## Identifying a crystal with a required defect formation energy among gallium vacancies

The aim of this search is to identify, among 11 gallium vacancies, one whose defect formation energy equals 4.435 eV to within 0.200 eV. Each candidate was calculated individually with the unnamed plane-wave code at the PBE level.

The following table lists, for each candidate, the outward shift of the neighbours established in earlier calculations.

| candidate | crystal structure | defect | mean outward shift of neighbours (Å) |
|---|---|---|---|
| GaPt | P2_13 | Ga vacancy, cell of 31 atoms | 0.02 |
| GaNi | CsCl type | Ga vacancy, cell of 31 atoms | 0.03 |
| ScGaN2 | P-4m2 | Ga vacancy, cell of 31 atoms | 0.38 |
| Ga2AsP | C2 | Ga vacancy (next to 2 As and 2 P), cell of 35 atoms | -0.15 |
| ScGa2N3 | P6_3mc | Ga vacancy (site 1 of 2), cell of 47 atoms | 0.23 |
| ScAl3Ga2N6 | C2/m | Ga vacancy, cell of 35 atoms | 0.11 |
| Y2Ga8Co | P4/mmm | Ga vacancy (site 3 of 3), cell of 32 atoms | -0.03 |
| AlGa2In3As6 | Cm | Ga vacancy (site 2 of 2), cell of 35 atoms | -0.20 |
| Ga2Te2S | Cc | Ga vacancy (next to 1 S and 3 Te), cell of 39 atoms | -0.36 |
| Ga3InSb3As | Amm2 | Ga vacancy (next to 2 As and 2 Sb), cell of 31 atoms | -0.15 |
| GaP | zinc blende | Ga vacancy, cell of 31 atoms | -0.10 |

Previous results for gallium vacancies show a general tendency for the defect formation energy to be higher when the outward shift of the neighbours is larger, and candidates were chosen with this in mind.

The first calculation, for the Ga vacancy in GaNi, yields a defect formation energy of 1.161 eV. This is too low, so a crystal with a larger outward shift of the neighbours was chosen next: the Ga vacancy in ScGaN2, with an outward shift of the neighbours of 0.38 Å. It gives 6.700 eV. The last two results, connected by a straight line, point to an outward shift of the neighbours of around 0.24 Å. Of those remaining, the Ga vacancy in ScGa2N3 lies nearest at 0.23 Å and yields 6.883 eV. The result for the Ga vacancy in ScGa2N3 moved away from the target, contrary to the rule of thumb, so the outward shift of the neighbours is evidently not the only factor. As the result exceeds the target, we turned to the Ga vacancy in ScAl3Ga2N6, whose outward shift of the neighbours is smaller (0.11 Å). The calculated value is 4.418 eV. Its value matches the target of 4.435 eV within the tolerance, so this is the crystal being looked for.